## Finding the pressure that gives GaAlN2 (P4/mmm) a target c-axis lattice thermal conductivity at 300 K

For GaAlN2 (P4/mmm), we look for the pressure at which the c-axis lattice thermal conductivity at 300 K comes to 40 W/(m K) within 1 W/(m K). All runs use PET-OMat-S and are done in UPET 0.3.1. Runs can be done at 0, 5, 10 and 20 GPa, but not at any setting in between or beyond.

The search begins at 0 GPa, with a result of 16 W/(m K). The value from the first run, taken at one end of the settings, is too low. Settings on one side are all that is left to try. Next comes 5 GPa, giving 22 W/(m K).

Drawing a straight line through the last two points puts the target near 20.0 GPa, so we run at 20 GPa, the closest setting available, and get 40 W/(m K). That meets the target of 40 W/(m K). The search is complete after three runs.